**A wanted elastic constant C13 among crystals of space group P4/nmm**

Target: an elastic constant C13 of 67.16 GPa, within 3.00 GPa. Candidates: 9 crystals of space group P4/nmm. I calculate them one by one with PBE, in CP2K 2026.2. Known volumes per atom of the candidates, from earlier calculations:

```
candidate  volume per atom (Å³)
WSiAs                     15.66
PdIrGe                    16.12
ZrSeO                     15.27
LaHS                      18.25
NaSnSb                    34.36
WO3                       14.05
CdPtPb                    24.56
LaAgBiSb                  28.27
ZrSiSe                    18.68
```

My choice follows earlier results for crystals of space group P4/nmm, in which the elastic constant C13 is mostly lower where the volume per atom is larger.

1. The first calculation, for LaAgBiSb, gives 42.30 GPa.
2. Too low a result was obtained, and the next candidate, ZrSiSe, was picked for its smaller volume per atom of 18.68 Å³. Its result is 67.43 GPa.

So this is the one, and I stop here.